### Target minimum direct gap among crystals that contain aluminium

Among 15 crystals that contain aluminium, we look for one with a minimum direct gap of 1.84 eV within 0.10 eV. The minimum direct gap is calculated for one candidate at a time with revTPSS in VASP 6.6.1. Before these calculations, the structures were relaxed with r2SCAN. For all candidates, the mean atomic mass is known in advance, as listed below.

```
candidate,structure,mean atomic mass (u)
LiAlSn2O6,Pmm2,36.7
Sc2AlIn2N5,R-3m,41.7
AlIn2SbP2,I-4m2,73.4
Al2In4SbP5,Cm,65.8
AlIn2SbAs2,I-4m2,88.0
Al3Ga2Sb4P,R3m,73.8
AlBAs2,Cm,46.9
Al2Ga3InSb6,Cm,92.4
LaAlO3,P3m1,42.8
AlIn5As5P,Pm,83.9
Sc2AlInO6,P-6m2,32.8
AlIn7AsP7,Pm,70.2
AlFe2BiO6,R3,44.4
Zn2AlIn3O8,R-3m,45.0
ScAlIn2N4,C2/m,44.7
```

For crystals that contain aluminium, earlier results link the mean atomic mass to the minimum direct gap. Those with a higher mean atomic mass mostly have a smaller minimum direct gap. The search makes use of this trend.

The search starts with LaAlO3, which gives 2.72 eV. Since the value is too high, Al2In4SbP5 is taken next for its higher mean atomic mass of 65.8 u. The result is 0.25 eV. From a straight line through the last two results, the target lies at a mean atomic mass of about 51.0 u. The next candidate is AlBAs2, with 46.9 u. Its result is 0.59 eV. Since the value is too low, ScAlIn2N4 is taken next for its lower mean atomic mass of 44.7 u. The result is 1.83 eV. This value is within the tolerance. The search ends with this crystal, after four runs.